From 11 crystals that contain cobalt, a crystal with a formation energy of 0.1023 eV/atom, within 0.0200 eV/atom, was sought. Each candidate was calculated individually with PBEsol in the unnamed code.

For all candidates, the mean atomic mass had been determined previously. The values are listed below.

```json
[
  {"candidate": "MnCoNi6 (Amm2)", "mean atomic mass (u)": 58.3},
  {"candidate": "Mn5Co9 (P3m1)", "mean atomic mass (u)": 57.5},
  {"candidate": "CoPdGe2 (P2_1/c)", "mean atomic mass (u)": 77.7},
  {"candidate": "Co2PdSi6 (P-3m1)", "mean atomic mass (u)": 43.6},
  {"candidate": "Co6SiGe2 (P-6)", "mean atomic mass (u)": 58.5},
  {"candidate": "CoGe2 (I4/mmm)", "mean atomic mass (u)": 68.1},
  {"candidate": "Al2Co6C (P4/mmm)", "mean atomic mass (u)": 46.6},
  {"candidate": "CoNi6Pd (P4/mmm)", "mean atomic mass (u)": 64.7},
  {"candidate": "Nb6CoRh (P-4m2)", "mean atomic mass (u)": 89.9},
  {"candidate": "Co3Ag3Sn2 (R-3m)", "mean atomic mass (u)": 92.2},
  {"candidate": "Co3Rh2Ir (Cm)", "mean atomic mass (u)": 95.8}
]
```

For crystals that contain cobalt, previous results indicated that a higher mean atomic mass was mostly accompanied by a higher formation energy. This trend was used to choose the next candidate.

The initial candidate, MnCoNi6, gave a formation energy of −0.0068 eV/atom.

As the last result was too low, the search moved to a higher mean atomic mass and took CoGe2 (68.1 u), giving 0.1082 eV/atom.

This crystal was therefore the one sought, and the search ended.